For Co2Ir (CdI2 type), the pressure is varied until the maximum atomic spin moment comes within 0.01 μB of 1.61 μB. All runs use PBE in FLEUR MaX-R8.1. Before these calculations, each structure had been relaxed with PBEsol. Only 0, 5, 10 and 20 GPa can be used as settings.

Starting at 0 GPa gives a value of 1.69 μB. The search began at the end of the range. That first value was too high. So the remaining settings all lie on one side. Next comes 10 GPa, which gives 1.61 μB. The search ends here, after two runs. The result is within the tolerance.